Using MACE-MPA-0+D3(BJ) in MACE, we search for the biaxial strain in the (0001) plane that gives LaYScAlO6 (R3) a mean nearest-neighbour distance of 2.003 Å, within 0.001 Å. Calculations were possible only at -0.8, 0, +0.8 and +1.6 %.

The first run, at +1.6 %, gives 2.031 Å. The value so far is too high. Since stretching a crystal usually moves its atoms apart, the next setting should lie on the side that corrects this, so we try +0.8 %, which gives 2.021 Å. A straight line through the last two runs reaches the target at about -0.64 %. The nearest available setting is -0.8 %, which gives 2.003 Å. That meets the target: at -0.8 % the value is 2.003 Å, after three runs in total.